The aim was to find the strain along [111] under uniaxial stress at which the band gap of BP (zinc blende) reached 1.72 eV, within 0.02 eV. This was determined by calculations with G0W0@PBE in VASP. Before these calculations, all structures had been relaxed using PBEsol. At no setting other than -3, -2, -1 and 0 % was a run possible.

The first run, at 0 %, gave 1.92 eV.

The value from the first run was too high, and that run had already used a setting at the limit of the range. This left settings on one side only. The run with −1 % gave 1.83 eV.

A linear estimate from the last two runs gave about −2.2 %, and the calculation was therefore made at −2 %, the nearest setting, yielding 1.72 eV.

The target of 1.72 eV was thereby met within the tolerance, and the search ended after three runs.